Which of 9 crystals of two elements has a refractive index of 2.1, within 0.1? The refractive index is calculated for one candidate at a time, with PBE+D3(BJ) in Quantum ESPRESSO. All structures were first relaxed with PBEsol. The values were then calculated on these structures.

For each candidate, the band gap was calculated earlier. These values appear below.

```
candidate    structure  band gap (eV)
BN            wurtzite            5.3
GaN           wurtzite            2.0
AlN           wurtzite            4.2
GaP        zinc blende            1.6
SiC5              P3m1            1.2
KCl          rock salt            5.3
RbCl         rock salt            5.1
MgF2            rutile            7.1
BP         zinc blende            1.2
```

Earlier results for crystals of two elements suggest a rule. A larger band gap mostly comes with a lower refractive index. Candidates were chosen with this in mind.

The search starts with KCl. The result is 1.5. The result is below the target. So the next candidate has a smaller band gap: GaN, at 2.0 eV. It gives 2.4. This lies above the target. A larger band gap is needed. AlN has 4.2 eV and gives 2.1. This crystal is therefore the one sought.